This section describes a search for the pressure that brings the band gap of CO2 (Cmce) to 8.526 eV, within a tolerance of 0.008 eV. All runs used HSE06 in VASP. The crystal structures used here had been relaxed beforehand with r2SCAN+rVV10. Only the settings 0, 0.5, 1 and 2 GPa are accessible in these calculations.

A first run at 0 GPa gives 8.441 eV. Because the first run was made at an extreme setting and its value came out too low, the search can move in one direction only. With 0.5 GPa, the result is 8.484 eV. The linear estimate based on the last two runs is about 0.99 GPa. At 1 GPa, the nearest setting available, the result is 8.524 eV. With this, the target of 8.526 eV is met within the tolerance, and the search is finished after three runs.